For MgS (rock salt), we search for the pressure that yields a bulk modulus of 125.51 GPa within 2.00 GPa, running PBEsol calculations in Quantum ESPRESSO. Runs are available at 0, 3, 6, 9 and 12 GPa and at no other settings.

The search starts at 0 GPa, where the result is 78.36 GPa. The initial run, at the extreme setting, undershoots. Since nothing lies further out, the search continues inward with 3 GPa, which returns 90.29 GPa.

The linear estimate from the last two runs points to about 11.9 GPa. We run the nearest available setting, 12 GPa, and obtain 124.12 GPa. With this result inside the tolerance, the search concludes.